We look for the share of Sc replaced by In that brings the transverse speed of sound of ScN (rock salt) to 5.2 km/s, to within 0.1 km/s, calculating with r2SCAN in the unnamed code. Calculations were possible only at 0, 25, 50, 75 and 100 %.

We start at 50 %, which gives 4.4 km/s. That is too low, and one run does not tell us which way to go, so a second run follows at 100 %. It gives 3.6 km/s. The straight line through the last two points meets the target at roughly 0 %. At 0 %, the closest available setting, the result is 6.3 km/s. The target lies between the results at 0 % and 50 %, so we try 25 %, which lies between them. It gives 5.2 km/s. Since the result now agrees with the target within the tolerance, no further runs are needed.